For BeO (P4_2/mnm), the biaxial strain in the (110) plane is sought at which the volume per atom comes to 7.560 Å³ (within 0.030 Å³). Calculations with PBEsol in VASP 6.6.1 were used for this. Apart from 0, +1.5, +3 and +4.5 %, no settings are accessible to the runs.

The first run, at +3 %, gives 7.473 Å³.

The value so far is too low. Since stretching a crystal usually gives it more volume, the next run uses +4.5 %, which gives 7.634 Å³. The closest result is 7.634 Å³, obtained with +4.5 %, and it is still outside the tolerance. The target of 7.560 Å³ lies between the results for +3 % and +4.5 %, which are neighbouring settings, so no further setting can be tried. Linear interpolation gives about +3.8 % as the point where the target would be reached.